Using r2SCAN in the unnamed code, we vary the biaxial strain in the (001) plane for La2Si2O7 (P2_1/m) until its density comes to 4.499 g/cm³, within 0.005 g/cm³. Keep in mind that runs can be done only at 0, +0.5, +1 and +1.5 %.

We start at +1.5 % and obtain 4.460 g/cm³. So far the result is too low, and stretching a crystal usually lowers its density. That points to +0.5 % as the next setting. It gives 4.513 g/cm³.

With the target between the results at +0.5 % and +1.5 %, we choose +1 % next and obtain 4.487 g/cm³. Between +0.5 % and +1 % the result crosses the target of 4.499 g/cm³, yet neither setting is close enough. The best we can offer is +1 %, which gives 4.487 g/cm³. Interpolating linearly between the two gives an estimate of about +0.77 %.